Finding the strain along [010] under uniaxial stress at which In5Sb3P2 (Imm2) reaches a target volume per atom

The question addressed here is which strain along [010] under uniaxial stress brings the volume per atom of In5Sb3P2 (Imm2) to 31.17 Å³, to within 0.02 Å³, and it is answered by a series of PET-MAD-S 1.6 calculations with UPET 0.3.1. Runs are available at -1, 0, +1 and +2 % and at no other setting.

A first calculation at 0 % gives a value of 30.89 Å³. As the current result is too low and stretching a crystal usually gives it more volume, the search continues on the side this indicates, with +1 %. That run gives 31.03 Å³.

A linear estimate based on the two latest runs puts the target near +2.0 %. Running at +2 %, the nearest available setting, we obtain 31.16 Å³. Since this falls inside the tolerance, the search ends, after three runs in total.